We want the strain along [1-100] under uniaxial stress at which the mean nearest-neighbour distance of SrGa2 (P6/mmm) comes to 2.839 Å, give or take 0.001 Å, and we are finding it with MACE-MPA-0 in MACE. For now, the set of settings we can run is limited to 0, +1.5, +3 and +4.5 %.

At +3 %, the starting point, the result is 2.844 Å. Our current value is too high, and stretching a crystal usually moves its atoms apart. That tells us which side to search, so the next setting was +1.5 %, giving 2.839 Å. With that inside the tolerance, we can stop. The search used two runs altogether.